# Finding a target density among crystals that contain oxygen

The task is to find, among 11 crystals that contain oxygen, a crystal with a density of 6.0 g/cm³, within 0.1 g/cm³. We calculate the density for one candidate after another, with LDA in CP2K. We already know the mean atomic mass of each crystal, and the table gives these values.

```
candidate          mean atomic mass (u)
CaO (rock salt)                      28
CdSnO2 (P2_1/m)                      66
SiGeN2O (Cm)                         29
Ti2GeO6 (C222)                       29
LaVO4 (I4_1/amd)                     42
MgZn2CdO4 (P3m1)                     41
MnO (rock salt)                      35
ScAlO3 (P6_3/mmc)                    24
CaZnSnO3 (P4mm)                      45
SnSO (P4/nmm)                        56
HgO (I4/mmm)                        108
```

For crystals that contain oxygen, earlier results suggest a simple trend: the mean atomic mass and the density tend to rise together, so a higher mean atomic mass mostly means a higher density. We let this trend guide the search. We begin with HgO, which gives 13.0 g/cm³. Since the value is too high, the next candidate should have a lower mean atomic mass. We take CaZnSnO3, with 45 u, which gives 5.1 g/cm³. From a linear estimate based on the last two runs, the target should lie at a mean atomic mass near 52 u. The closest candidate left is SnSO, with 56 u. Its result is 6.1 g/cm³. That matches the target of 6.0 g/cm³, so this is the crystal we wanted, and the search is complete after three runs.